At which thickness of a film with (001) faces does the electron affinity of YN (rock salt) reach 2.459 eV, within 0.040 eV? Calculations with PBEsol in VASP should answer this. The choice is limited to 4.9, 7.3, 9.7 and 12.1 Å. Settings in between can't be run.

We start at 12.1 Å and get 3.167 eV. Too high on the first run, at the edge of the range. Only one direction is left to search. With 7.3 Å, the result is 2.996 eV. The last step helped but fell short, so we go on to 4.9 Å, which gives 2.435 eV. Good enough. The search is finished.